At which biaxial strain in the (001) plane does the density of states near the Fermi level of HfVSiGe (Pmm2) reach 0.50 states/eV per atom, within 0.01 states/eV per atom? Calculations with PBE in VASP 6.6.1 answer this. Relaxation of the structures was done earlier, using PBEsol. The available settings are 0, +1.2, +2.4 and +3.6 %, and no others can be run.

Starting at +1.2 %, the calculation gives 0.59 states/eV per atom. The value is too high. With only one run the direction is unknown, so the next run is at +3.6 %. It gives 0.49 states/eV per atom. That meets the target within the tolerance, so the search finishes with two runs. If one interpolates between the runs, exactly 0.50 states/eV per atom falls at about +3.36 %.